Tuning the work function of HfWTe4 (single layer) by biaxial strain in its plane

This workflow looks for the biaxial strain in its plane that brings the work function of HfWTe4 (single layer) to 5.26 eV, allowing a deviation of 0.01 eV, and answers the question with SCAN calculations in VASP. Structural relaxation was carried out earlier with PBE, and the relaxed structures served as input for these calculations. Calculations are limited to a fixed set of settings, namely 0, +0.5, +1 and +1.5 %.

At 0 %, the starting point, the result is 5.21 eV.

With the starting setting at the edge of what is available and its result below the target, the search can only proceed in one direction. It moves to +1 %, where the calculation returns 5.26 eV.

Since the result falls inside the tolerance, the search is complete after two runs.